Target: a maximum gap near the Fermi level of 1.17 eV ± 0.09 eV, sought among 15 point defects in crystals that contain nitrogen. Each candidate is a separate PBEsol calculation in VASP. The candidates and their distances to the site's neighbours, as obtained in earlier calculations, are as follows:

| candidate | crystal structure | defect | mean distance to neighbours (Å) |
|---|---|---|---|
| LaTiNO2 | I2_12_12_1 | 12.5% Cl | 2.32 |
| ScAlN2 | C2/m | O-doped, cell of 32 atoms | 2.21 |
| Sc3InN4 | C2/m | 12.5% C | 2.28 |
| Si2GeN4 | Imma | 6.25% C | 1.94 |
| Si3Ge3N8 | R-3m | S-doped, cell of 28 atoms | 2.22 |
| Ge3N4 | P6_3/m | Al-doped, cell of 28 atoms | 1.85 |
| AlGa2N3 | Immm | Cd-doped, cell of 30 atoms | 2.24 |
| Sc3Al2N5 | C2/m | Sr-doped, cell of 30 atoms | 2.38 |
| ScInN2 | Pmm2 | Pb-doped, cell of 24 atoms | 2.40 |
| YSc2In2N5 | I4mm | 10% Ti | 2.20 |
| Al5GaN6 | P3m1 | 20% Si | 1.85 |
| SiGe2Sn3N8 | Pm | In-doped, cell of 28 atoms | 2.09 |
| MgSiN2 | R-3m | Zn-doped, cell of 28 atoms | 2.17 |
| Sc2InN3 | Amm2 | Zn-doped, cell of 24 atoms | 2.15 |
| GeN2 | Pa-3 | Ga-doped, cell of 24 atoms | 2.05 |

For point defects in crystals that contain nitrogen, earlier results link a larger distance to the site's neighbours to a smaller maximum gap near the Fermi level in most cases, so candidates were chosen with this in mind. Starting with O-doped ScAlN2, the calculated maximum gap near the Fermi level is 0.80 eV. As the result falls short of the target, the next candidate has a smaller distance to the site's neighbours. Zn-doped Sc2InN3 (2.15 Å) yields 1.17 eV. This crystal meets the target within the tolerance, and the search finished after two runs.